For Ru (hcp), we seek the pressure at which the volume per atom equals 13.169 Å³ within 0.010 Å³, using PBEsol calculations in Quantum ESPRESSO 7.5. For reference, the available settings are 0, 1.5, 3 and 4.5 GPa, and no others.

At 0 GPa, the first calculation yields 13.301 Å³.

It is known that pressure lowers the volume per atom. With the current value too high, the next setting to try is 3 GPa, which yields 13.189 Å³.

The value moved toward the target but did not reach it. Going further, to 4.5 GPa, gives 13.135 Å³.

No setting meets the target of 13.169 Å³. The neighbouring settings 3 GPa and 4.5 GPa give results on either side of it, and both fall outside the tolerance. Of these, 3 GPa comes closest at 13.189 Å³. Interpolating linearly, the target would be reached at about 3.6 GPa.